**Finding the biaxial strain in the (100) plane that gives TiSi2GeO8 (Immm) a chosen volume per atom**

The volume per atom of TiSi2GeO8 (Immm) is to reach 9.139 Å³ within 0.020 Å³. The biaxial strain in the (100) plane needed is found by calculations with PBEsol in Quantum ESPRESSO. Only the settings -2, -1, 0, +1 and +2 % are available for runs.

Run 1 at 0 %: 8.883 Å³. As stretching a crystal usually gives it more volume, a value that is too low points to +1 %. That run gives 9.007 Å³. A straight line through the last two results points to about +2.1 %. The nearest setting, +2 %, gives 9.134 Å³. The search is complete after three runs, as this result lies within tolerance.